# Finding the biaxial strain in the (001) plane that gives HfO2 (Pca2_1) its wanted volume per atom

For HfO2 (Pca2_1), we search for the biaxial strain in the (001) plane that brings the volume per atom to 10.880 Å³, within 0.030 Å³. Each run uses PBE in VASP 6.6.1. Only the settings -3.6, -2.4, -1.2 and 0 % are available for a run, and the search stays within them.

Starting at 0 %, we find 11.255 Å³. So far the value is too high. We know that stretching a crystal usually gives it more volume. This points to -1.2 % as the next setting, and it yields 11.065 Å³. A linear estimate gives about -2.4 %. Since -2.4 % is the nearest available setting, we run it and get 10.884 Å³. That is close enough to the target of 10.880 Å³, and the search ends here.